The task is to pick, from 8 crystals of space group P6_3mc, one with a longitudinal speed of sound of 4.4 km/s, allowing 0.2 km/s either way. The longitudinal speed of sound of each candidate is calculated with PET-MAD-S 1.6 in UPET 0.3.1, one at a time. We begin with what earlier calculations tell us: the volume per atom of every candidate, shown in the table below.

| candidate | volume per atom (Å³) |
|---|---|
| LiCSN | 20.50 |
| ZnHgS2 | 22.67 |
| K6HgTe4 | 40.15 |
| VSbC2 | 13.90 |
| ZrSiC2 | 13.45 |
| HfSiC2 | 13.11 |
| TiSiC2 | 11.74 |
| Sr2AlInSn2 | 30.29 |

Our choice was guided by earlier results for crystals of space group P6_3mc, which show that those with a larger volume per atom mostly have a lower longitudinal speed of sound. The calculation for HfSiC2, the first candidate, gives 5.9 km/s. Since we are above the target, we look for a larger volume per atom. For LiCSN it is 20.50 Å³, and the result is 4.3 km/s. This is the crystal we were looking for, so the search ends here after two runs.